Adjusting share of Sn replaced by Ge to reach a chosen mean nearest-neighbour distance for LiSnNO (Pca2_1)

We want the share of Sn replaced by Ge that brings the mean nearest-neighbour distance of LiSnNO (Pca2_1) to 1.91 Å, give or take 0.01 Å. Calculations with PBEsol, run in VASP, are used to find it. Runs can only be done at 0, 25, 50, 75 and 100 %. Nothing in between is available.

The first run, at 100 %, gives 1.81 Å.

Value too low on the first run, at the limit of the range. With only one side left to try, 75 % is the obvious next step. It returns 1.84 Å.

A straight line through the last two runs reaches the target at about 17 %. The nearest setting available is 25 %, which gives 1.91 Å.

That is near enough to 1.91 Å. Search finished after three runs.